This section finds the strain along [100] under uniaxial stress at which the transverse strain of Si2Ge (C2/m) comes to -0.718 %, within 0.080 %, using calculations with SevenNet-l3i5 in SevenNet 0.13.0. Calculations are available only at -3, -1.5, +1.5 and +3 %.

The calculation at -3 %, the first in the series, gives 0.803 %. The value found up to this point is too high. A crystal that is stretched in one direction usually shrinks across it, so the search moves to -1.5 %, where the result is 0.397 %. A straight line through the last two runs reaches the target at about +2.6 %. The nearest available setting is +3 %, which gives -0.757 %. That is close enough to the target of -0.718 %, and the search stops here.